# Setting the mean nearest-neighbour distance of ZrSnN2Cl2 (single layer) by varying the biaxial strain in its plane

Which biaxial strain in its plane gives ZrSnN2Cl2 (single layer) a mean nearest-neighbour distance of 2.323 Å, within 0.002 Å? We address this with CHGNet 0.3.0 calculations in the chgnet package. Calculations are available only at -2, -1, 0, +1 and +2 %.

Our first run uses -2 % and returns 2.310 Å.

The result to date is too low. The next step follows from the fact that stretching a crystal usually moves its atoms apart. Setting -1 % gives 2.322 Å.

The target, 2.323 Å, is thus met within the tolerance. In total the search took two runs.